To locate the strain along [100] under uniaxial stress that brings the minimum direct gap of ZrTiPb2O6 (P4mm) to 1.96 eV (tolerance 0.01 eV), we carried out a series of PBEsol calculations with GPAW. Calculations are available only at the following settings: -0.75, 0, +0.75 and +1.5 %.

The first setting, 0 %, gives a value of 2.03 eV. As the result lies above the target and a single run does not indicate which way to proceed, we tried -0.75 %, which gives 2.07 eV.

A linear estimate from the last two results places the target near +1.31 %. At the closest available setting, +1.5 %, we obtain 1.96 eV. This lies within the tolerance of the target value, and the search therefore stops here.